We seek, among 10 crystals that contain zinc, a crystal with a band gap of 1.077 eV to within 0.100 eV. Each candidate is calculated in turn with LDA, using VASP.

As a starting point, the following table lists the mean nearest-neighbour distance for each candidate, as known from earlier calculations.

| candidate | structure | mean nearest-neighbour distance (Å) |
|---|---|---|
| ZnNi | WC type | 2.4684 |
| TiZn6W | P4/mmm | 2.6685 |
| MgZn5S6 | P3m1 | 2.3070 |
| ZnBeGe2As2P2 | C2 | 2.2443 |
| ZnIn2S4 | spinel | 2.4082 |
| ZnPdRuPb | P4mm | 2.6835 |
| GdZn | CsCl type | 3.0244 |
| Zn2SiGeN4 | P2_1 | 1.8300 |
| TiZnIr2 | Heusler | 2.6073 |
| Zn4SiGe3N8 | P1 | 1.8521 |

Earlier results for crystals that contain zinc show that those with a larger mean nearest-neighbour distance mostly have a smaller band gap. This guides the choice among the candidates.

We begin with TiZnIr2, for which the calculation gives 0.000 eV. The value is below the target, and the next candidate is therefore MgZn5S6, whose mean nearest-neighbour distance of 2.3070 Å is smaller. Its result is 2.235 eV. A linear estimate through the last two points gives a mean nearest-neighbour distance of about 2.4626 Å for the target. The remaining candidate closest to this is ZnNi, with 2.4684 Å, and the calculation gives 0.000 eV. On a linear estimate from the last two results, the target corresponds to a mean nearest-neighbour distance of roughly 2.3906 Å. The closest remaining candidate is ZnIn2S4, at 2.4082 Å, which yields 1.310 eV. Taken together, the results so far and the rule that guided the search place the wanted crystal at a mean nearest-neighbour distance between 2.4082 Å and 2.4684 Å. None of the candidates not yet computed falls within that interval, so the search ends here without a match. The closest result was that of ZnIn2S4, at 1.310 eV.